This section concerns the strain along [001] under uniaxial stress needed for the volume per atom of PdPtSiGe (Pm) to reach 15.55 Å³, within a tolerance of 0.01 Å³. I ran r2SCAN calculations in VASP 6.6.1 at successive settings. Calculations can be carried out only at the following settings: -2, -1, 0, +1 and +2 %.

My first run used 0 % and gave a value of 15.63 Å³. It is known that stretching a crystal usually gives it more volume. As my value so far was too high, I moved to -2 %, where the calculation gave 15.54 Å³.

This is close enough to 15.55 Å³ to fall within the tolerance, so no further runs were needed. If I interpolate between the runs, I obtain about -1.78 % as the setting giving exactly 15.55 Å³.